The search covers 9 crystals of space group P3m1. Target: a band gap of 1.27 eV, within 0.05 eV. Each candidate is calculated in turn, with PBEsol in FLEUR. Before these calculations, each structure was relaxed with PBE. The table below gives the known mean atomic mass of each candidate.

```
candidate	mean atomic mass (u)
Hf2VCN2	74.66
ZrHf3Nb2N6	74.71
In4SbAs3	100.73
InAuTe2	141.75
NiPt4Si5	97.94
MnCdTe2	105.64
Zn3CdTe4	102.37
MgCdS2	50.21
ScBiO3	60.39
```

Earlier results cover crystals of space group P3m1. In these, the band gap is mostly smaller where the mean atomic mass is higher. The search uses this as a guide. Hf2VCN2 is calculated first. It gives 0.00 eV. The result is too low. Next is MgCdS2, with a lower mean atomic mass (50.21 u). It gives 1.78 eV. Linear estimate for the mean atomic mass: about 57.22 u. Nearest remaining candidate: ScBiO3, at 60.39 u. Result: 1.21 eV. The target of 1.27 eV was not reached. The results point to a mean atomic mass between 50.21 u and 60.39 u for the wanted crystal. This follows from the rule that guided the search. No untried candidate has a mean atomic mass in that window. The best result was 1.21 eV, for ScBiO3.